### Tuning Cd4TeSeS2 (Amm2) to a wanted formation energy by varying the share of Cd replaced by Hg

We want the share of Cd replaced by Hg at which Cd4TeSeS2 (Amm2) has a formation energy of −0.341 eV/atom, give or take 0.020 eV/atom. The runs below use PBEsol in VASP 6.6.1. For this one, runs can be done at 0, 25, 50, 75 and 100 % and nowhere in between.

A first calculation at 75 % comes out at −0.233 eV/atom.

Too high, but a single run doesn't show the trend. A second run at 50 % gives −0.330 eV/atom.

The result is within the tolerance around the target, which ends the search after two runs.